# A search among crystals that contain nickel for a chosen formation energy

We looked for a crystal with a formation energy of -1.3658 eV/atom, within 0.0200 eV/atom, among 9 crystals that contain nickel. Each candidate was calculated in turn with PBEsol in VASP 6.6.1. The mean nearest-neighbour distance of each candidate was known from earlier calculations and is listed in the following table.

| candidate | structure | mean nearest-neighbour distance (Å) |
|---|---|---|
| NiPt | P-3m1 | 2.5096 |
| CdNiTe2 | R-3m | 2.7189 |
| Al2NiCu | P-6m2 | 2.4781 |
| NiIrRuSi6 | Imm2 | 2.3645 |
| Na2MnNiO4 | I-4m2 | 1.9346 |
| NiWSi2 | P4/mmm | 2.5432 |
| Ni5Ir3 | Cmm2 | 2.4899 |
| NiAg2Sn | Heusler | 2.7671 |
| FeNiTe2 | P-3m1 | 2.5776 |

For crystals that contain nickel, earlier work had found that the formation energy tended to be higher when the mean nearest-neighbour distance was larger. This served as a guide in choosing candidates.

A first calculation, for NiAg2Sn, gave a formation energy of 0.1350 eV/atom.

The result exceeded the target, and a candidate with a smaller mean nearest-neighbour distance was chosen, Na2MnNiO4 at 1.9346 Å. This gave -1.3638 eV/atom.

This crystal matched the target, and the search was complete after two runs.